# ZnGa2In2CuO8 (Pm): choice of strain along [010] under uniaxial stress for a target uniaxial stress

For ZnGa2In2CuO8 (Pm), the strain along [010] under uniaxial stress is varied until the uniaxial stress comes within 0.200 GPa of -2.572 GPa. All runs use PBEsol in VASP 6.6.1. Calculations can be run at -2, -1, +1 and +2 % and at no other settings.

At -1 %, the first result is -1.199 GPa.

The last result was too high. The choice of the next setting follows from the fact that more stretching needs more tensile stress. That setting is -2 %. It yields -2.515 GPa. That is within the allowed distance from -2.572 GPa. The search is complete.